## Setting the shortest interatomic distance of TiB2 (P6/mmm) by isotropic strain

Calculations with PBEsol in the unnamed plane-wave code are used to locate the isotropic strain at which the shortest interatomic distance of TiB2 (P6/mmm) equals 1.688 Å to within 0.004 Å. Runs are available only at -3, -2.5, -2, -1.5, -1, -0.5, 0, +0.5, +1, +1.5, +2.5 and +3 %.

The first run, at 0 %, gives 1.742 Å. Because stretching the lattice lengthens the bonds, a value that is too high calls for a move toward −2 %. That run gives 1.707 Å.

A linear estimate from the last two runs puts the target near −3.09 %. The closest setting available is −3 %, and it yields 1.690 Å. This meets the target of 1.688 Å within the allowed deviation. No further runs are needed.

The table below lists all runs described above in the order in which they were made.

```
strain (%)	shortest distance (Å)
0	1.742
-2	1.707
-3	1.690
```